Which biaxial strain in the (001) plane gives Mg6Te5Se (Cmmm) a band gap of 0.510 eV within 0.003 eV? Calculations with PBEsol in VASP answer this. Calculations are available only at 0, +0.8, +1.6 and +2.4 %.

A first calculation at +1.6 % returns 0.463 eV. The result falls short of the target. A run at +0.8 % shows which way to move, giving 0.511 eV. That matches the target of 0.510 eV within the tolerance, and the search stops here.